Goal: a phonon-limited hole mobility at 300 K in the strained plane of 301 cm²/(V s) ± 7 cm²/(V s) for Zn2TeSe (P-4m2), by varying the biaxial strain in the (001) plane. Calculations: PBEsol, Quantum ESPRESSO. Mobilities combine HSE06 bands (VASP) with GGA electron–phonon couplings (Quantum ESPRESSO). Only the settings -3.6, -2.4, -1.2 and 0 % are available for runs.

Start at 0 %, which gives 183 cm²/(V s). Since the first run, at an end setting, already gave a value that is too low, only one side is left. Next: -1.2 %, giving 240 cm²/(V s). The last two runs, joined by a straight line, point to about -2.5 %. At -2.4 %, the closest available, the result is 283 cm²/(V s). The trend is right but too small, so -3.6 % follows and gives 320 cm²/(V s). The target 301 cm²/(V s) lies between the results for -3.6 % and -2.4 %, but neither is within the tolerance. Closest is -2.4 %, with 283 cm²/(V s). A straight line between the two reaches the target at about -3.0 %.